The task is to find, among 17 films with (110) faces, a crystal with an ionisation energy of 3.6 eV, within 0.1 eV. Each candidate is calculated in turn with PBE in VASP 6.6.1.

For each candidate, the band gap is known from earlier calculations and appears below.

```
candidate      crystal structure             film  band gap (eV)
HfTiO4(110)             I4_1/amd            4.8 Å           3.09
LiPS3(110)                  C2/m           16.9 Å           1.98
Pb2TeS(110)               P4/mmm            6.3 Å           0.96
AlSb(110)            zinc blende           11.0 Å           0.57
CsI(110)               rock salt            8.3 Å           3.20
ZrTiO4(110)               Pmc2_1            7.2 Å           3.41
MgZnO2(110)               P4/mmm           10.7 Å           1.19
TlI(110)               rock salt           10.1 Å           2.65
TaAgS3(110)                 Cmcm            6.6 Å           0.42
KCl(110)               CsCl type           13.6 Å           4.22
HfSnO4(110)                 C2/m           11.3 Å           2.37
KAg3Se2(110)                C2/m            8.5 Å           1.89
CsTlBrCl(110)               P4mm            6.9 Å           3.65
ZnBeO2(110)                I-42d            9.1 Å           2.63
BN(110)              zinc blende           11.5 Å           2.48
Mg2Pb(110)          antifluorite            4.9 Å           0.26
SiGeSn2(110)                Imm2  4.1 Å, H-capped           2.32
```

We let earlier results for films with (110) faces guide the choice. In those, the ones with a larger band gap mostly have a higher ionisation energy.

We start with HfTiO4(110), whose ionisation energy comes out as 7.6 eV.

Too high. We move to Mg2Pb(110), whose band gap is smaller at 0.26 eV, and get 3.6 eV.

This is close enough, so the search ends with this crystal after two runs.